The search runs over 11 crystals that contain lithium. The target formation energy is −0.47 eV/atom, within 0.06 eV/atom. One candidate at a time gets a PBE calculation in VASP 6.6.1. From earlier calculations, we already know the volume per atom of each candidate. Here they are.

| candidate | structure | volume per atom (Å³) |
|---|---|---|
| SrLi2Si2 | I4/mmm | 21.2 |
| LiInO2 | P4/mmm | 10.6 |
| LiScFe2O4 | P4/mmm | 10.2 |
| LiPSe2 | C2/m | 21.9 |
| LiV2O4 | spinel | 10.1 |
| Li3FeNi3O8 | R-3m | 9.1 |
| LiPTe2 | R3m | 30.4 |
| Li2HClO | Pnma | 15.1 |
| LiAuPdO2 | Imm2 | 13.0 |
| Li4ZnCd3As4 | P-43m | 20.3 |
| LiAsO3 | R-3 | 10.0 |

For crystals that contain lithium, a larger volume per atom mostly goes with a higher formation energy. That is what earlier results show. So it guides which candidate we pick.

First up is LiV2O4, which gives −2.35 eV/atom.

Too low. We move to LiPTe2, whose volume per atom is larger at 30.4 Å³. That gives −0.21 eV/atom.

The result is too high, so the next volume per atom should be smaller. LiPSe2 has 21.9 Å³. It gives −0.50 eV/atom.

This is close enough to −0.47 eV/atom. So this crystal is the one we wanted.